# How to pick, from silver-doped crystals, a crystal with a chosen change in volume per atom

Using PET-OMat-S in UPET, we calculate the change in volume per atom of one candidate at a time, looking among 12 silver-doped crystals for one that gives 0.96 % within 0.10 %.

The following table collects the distance to the site's neighbours of each candidate from earlier calculations.

| candidate | crystal structure | defect | mean distance to neighbours (Å) |
|---|---|---|---|
| CaCdAu2 | Heusler | Ag-doped, cell of 32 atoms | 3.0810 |
| Au3Pt5 | I4/mmm | Ag-doped, cell of 32 atoms | 2.8456 |
| CuBC4N4 | P-43m | Ag-doped, cell of 40 atoms | 2.2276 |
| Fe3NiB2 | Cmcm | Ag-doped, cell of 24 atoms | 2.5779 |
| Mg2Ge | antifluorite | Ag-doped, cell of 24 atoms | 2.8209 |
| AlInHgSe2S2 | C2 | Ag-doped, cell of 35 atoms | 2.6282 |
| FeNi4 | I4/m | Ag-doped, cell of 30 atoms | 2.5771 |
| MgZn4BeSe6 | P3m1 | Ag-doped, cell of 36 atoms | 2.6059 |
| Cr2CuS4 | spinel | Ag-doped, cell of 28 atoms | 2.4198 |
| Ru2B3 | P6_3/mmc | Ag-doped, cell of 40 atoms | 2.2922 |
| Mg2ZnO3 | P-3m1 | Ag-doped, cell of 24 atoms | 2.2840 |
| MgZnO2 | P3m1 | Ag-doped, cell of 36 atoms | 2.2636 |

Earlier results tell us something helpful about silver-doped crystals: those with a larger distance to the site's neighbours mostly have a smaller change in volume per atom. We let this guide the search.

We start with Ag-doped Ru2B3. The calculation gives 1.17 %. Too high. The next candidate should have a larger distance to the site's neighbours, so we take Ag-doped Cr2CuS4, at 2.4198 Å, and get 2.50 %. The result for Ag-doped Cr2CuS4 moved away from the target, against the rule of thumb. So the distance to the site's neighbours is not all that counts, and we go on with the search. To bring the value down toward the target, we try Ag-doped AlInHgSe2S2, with a larger distance to the site's neighbours of 2.6282 Å. The result is -0.28 %. A linear estimate from the last two results suggests a distance to the site's neighbours of about 2.5352 Å. Among the crystals still left, Ag-doped FeNi4 is nearest, at 2.5771 Å. Its result is 2.08 %. The result is above the target. Following the rule of thumb, we move to a larger distance to the site's neighbours and choose Ag-doped MgZn4BeSe6 (2.6059 Å), which gives 0.91 %. This is within the tolerance of the target, so this crystal is the one we were looking for.